I want to find, among 12 crystals that contain aluminium, one with a band gap of 1.54 eV within 0.06 eV. Each candidate is calculated separately with PBE in Elk. I did not relax the structures again, as this had been done beforehand with LDA. I use the known mean atomic mass of the candidates, given in the following table.

```
candidate           mean atomic mass (u)
Al2NiRu (P4/mmm)                   53.43
AlCo3 (Cu3Au type)                 50.95
Al3As2P (I-4m2)                    43.63
AlGaSbAs (P3m1)                    73.35
GaAlP2 (P3m1)                      39.66
Al3As2P (P3m1)                     43.63
Al3Co (Cu3Au type)                 34.97
AlCo (CsCl type)                   42.96
Al3AsP2 (Imm2)                     36.30
AlIr (CsCl type)                  109.60
AlP (zinc blende)                  28.98
Al6As5P (P3m1)                     47.29
```

I choose using a trend from earlier results for crystals that contain aluminium: where the mean atomic mass is higher, the band gap is mostly smaller.

1. The first candidate is Al3As2P (P3m1). Its band gap is 1.30 eV.
2. Since that falls short, I pick Al3AsP2, with the lower mean atomic mass of 36.30 u. Its result is 1.44 eV.
3. The straight line through the last two results crosses the target at a mean atomic mass of about 31.06 u. I therefore calculate AlP (28.98 u), which gives 1.56 eV.

This crystal meets the requirement, and the search ends.